### The formation energy across crystals of space group I4_1md and the search for a target value

Among 8 crystals of space group I4_1md, which one reaches a formation energy of -1.3886 eV/atom, within 0.0800 eV/atom? We calculate the formation energy with r2SCAN in VASP, candidate by candidate.

For each candidate, the mean atomic mass is already known:

```
candidate	mean atomic mass (u)
TiSiO4	23.32
MoPbO4	61.19
HfSiO4	45.10
RuWO4	58.15
TiTaO4	48.80
TaAs	127.94
LaRhAs	105.58
HfVO4	48.90
```

The trend holds within crystals of space group I4_1md. Earlier results link a higher mean atomic mass to a higher formation energy in most cases. So the mean atomic mass guides the choice.

First candidate: HfVO4, with a formation energy of -3.2117 eV/atom.

The result is too low. LaRhAs has a higher mean atomic mass, namely 105.58 u. It comes out at -1.3002 eV/atom.

The last result is too high. So the next candidate has a lower mean atomic mass: MoPbO4, at 61.19 u. It gives -1.7145 eV/atom.

The search ends here without a match. From the results so far and the rule that guided the search, the wanted crystal should have a mean atomic mass between 61.19 u and 105.58 u. None of the untried candidates has a mean atomic mass in that range. The closest result was that of LaRhAs, at -1.3002 eV/atom.